## Finding the strain along [1-100] under uniaxial stress that gives FeNi2Pt (P-6m2) a chosen uniaxial stress

This section searches for the strain along [1-100] under uniaxial stress that brings the uniaxial stress of FeNi2Pt (P-6m2) to -5.329 GPa, to within 0.700 GPa, using PBE calculations in VASP. Calculations can be run only at the settings -2.4, -1.2, +1.2 and +2.4 %, so the answer has to be taken from among these values.

Starting at +1.2 %, the calculation gives 3.085 GPa. Here the value is too high, and more stretching needs more tensile stress. This points to -1.2 % as the next setting, which yields -3.319 GPa. The last two results, joined by a straight line, reach the target at about -2.0 %. A run at -2.4 %, the nearest setting, gives -6.716 GPa. No setting reaches the target of -5.329 GPa. The neighbouring settings -2.4 % and -1.2 % give results on either side of it, but neither lies within the tolerance. The closer of the two is -2.4 %, with -6.716 GPa. A straight line between the two results crosses the target at about -1.9 %.